Problem: which of 9 films with (11-20) faces that contain nitrogen has a surface energy of 0.462 J/m², within 0.080 J/m²? The surface energy is calculated for one candidate at a time with LDA in CP2K 2026.2.

Here are the candidates together with their mean nearest-neighbour distance, taken from earlier calculations.

```json
[
  {"candidate": "Al2PN(11-20)", "crystal structure": "P3m1", "film": "5.2 Å", "mean nearest-neighbour distance (Å)": 1.947},
  {"candidate": "VN(11-20)", "crystal structure": "WC type", "film": "5.4 Å", "mean nearest-neighbour distance (Å)": 1.931},
  {"candidate": "AlGaB2N4(11-20)", "crystal structure": "P3m1", "film": "7.2 Å", "mean nearest-neighbour distance (Å)": 1.588},
  {"candidate": "Ca2IN(11-20)", "crystal structure": "R-3m", "film": "3.8 Å", "mean nearest-neighbour distance (Å)": 2.447},
  {"candidate": "MgSnN2(11-20)", "crystal structure": "R3m", "film": "3.4 Å", "mean nearest-neighbour distance (Å)": 1.928},
  {"candidate": "GaAlN2(11-20)", "crystal structure": "P3m1", "film": "7.9 Å", "mean nearest-neighbour distance (Å)": 1.844},
  {"candidate": "AlGaPN(11-20)", "crystal structure": "R3m", "film": "5.3 Å", "mean nearest-neighbour distance (Å)": 1.961},
  {"candidate": "GaInSbN(11-20)", "crystal structure": "R3m", "film": "7.8 Å", "mean nearest-neighbour distance (Å)": 2.126},
  {"candidate": "AlN(11-20)", "crystal structure": "wurtzite", "film": "9.3 Å", "mean nearest-neighbour distance (Å)": 1.823}
]
```

Among films with (11-20) faces that contain nitrogen, earlier results show that the surface energy is mostly lower where the mean nearest-neighbour distance is larger. This rule guides the search.

The first candidate is MgSnN2(11-20), whose surface energy comes out as 1.413 J/m².

Too high, then. Next is GaInSbN(11-20), whose mean nearest-neighbour distance of 2.126 Å is larger, and it yields 0.428 J/m².

This is the crystal we were looking for, so the search ends.